I sought the strain along [001] under uniaxial stress at which the density of AlGa3InSb5 (Pm) comes to 5.289 g/cm³ with a tolerance of 0.004 g/cm³, running PBEsol calculations in VASP at several settings. Calculations are available only at the following settings: 0, +1, +2 and +3 %.

The run at +2 %, with which I began, gives 5.258 g/cm³. It is known that stretching a crystal usually lowers its density. With the current value too low, this points me towards +1 %, where the result is 5.286 g/cm³. This meets the target of 5.289 g/cm³: at +1 %, the value is 5.286 g/cm³. The search took two runs.